Dependence of the electron mean free path at 300 K of Ni3Sn2S2 (R-3m) on pressure

The aim is to find the pressure at which Ni3Sn2S2 (R-3m) has an electron mean free path at 300 K of 6.3 nm within 0.1 nm, using PBEsol calculations in the unnamed plane-wave code. Runs are available only at 0, 2.5, 5 and 7.5 GPa.

A first calculation at 7.5 GPa yields 6.7 nm. With the first run at an end of the range and its result too high, the remaining candidates lie on one side. 5 GPa is run next and gives 6.5 nm. A linear estimate from the last two runs puts the target near 2.5 GPa. The closest setting available is 2.5 GPa, and it yields 6.2 nm. The result matches the target of 6.3 nm within the tolerance, so the search stops after three runs.